### Screening crystals that contain sulfur for a chosen value of minimum direct gap

This entry records a search among 8 crystals that contain sulfur for a minimum direct gap of 3.33 eV, within 0.03 eV. I run r2SCAN+D3(BJ) in the unnamed code for one candidate at a time. Below is the mean nearest-neighbour distance of each candidate, taken from earlier calculations.

```
candidate   structure  mean nearest-neighbour distance (Å)
Cd3SeS2          Imm2                               2.5488
In4Se3S          P3m1                               2.6130
RuS2             Pa-3                               2.2350
Cu2SO4           Fddd                               1.5997
Sb4Te3Se2S         Cm                               2.8825
CuAg2PS4          I-4                               2.2103
CS2              Pnma                               1.5519
Sn4Se7S            Cm                               2.6728
```

For crystals that contain sulfur, earlier results suggest that the minimum direct gap is mostly smaller when the mean nearest-neighbour distance is larger. I pick the next candidate with this in mind.

The first run, on RuS2, gives 1.15 eV. Too low, so I move to a smaller mean nearest-neighbour distance and pick CS2 (1.5519 Å). The result is 3.31 eV. This crystal meets the target within the tolerance, and I stopped after two runs.